### Finding the share of Ag replaced by Cu that gives ScAg (CsCl type) a chosen shear modulus

For ScAg (CsCl type), we search for the share of Ag replaced by Cu that brings the shear modulus to 38.4 GPa, allowing a deviation of 0.4 GPa. All runs use PET-OMAD-S in UPET. Only the following settings are available for runs: 0, 25, 75 and 100 %.

At 0 %, the starting point, the result is 32.2 GPa.

An initial calculation at the limit of the range gave a value below the target. Only settings in one direction are therefore left, and 75 % follows with 38.3 GPa.

The value falls within the tolerance, so no further runs are needed. In all, the search took two runs.